## Finding the biaxial strain in the (100) plane that gives NiPtSi2 (Pmc2_1) a chosen strain normal to the plane

This example asks at which biaxial strain in the (100) plane the strain normal to the plane of NiPtSi2 (Pmc2_1) equals -4.57 %, to within 0.40 %. We answer it by calculations in SevenNet 0.13.0 with SevenNet-l3i5. Calculations are available only at the following settings: -3, -1.5, +1.5 and +3 %.

Our starting point is +1.5 %, which gives -2.12 %. The value so far is too high. Since a crystal that is stretched in a plane usually gets thinner across it, the next setting should lie on the side this indicates, so we try +3 %. It gives -4.31 %. That is close enough to -4.57 %, and the search stops after two runs.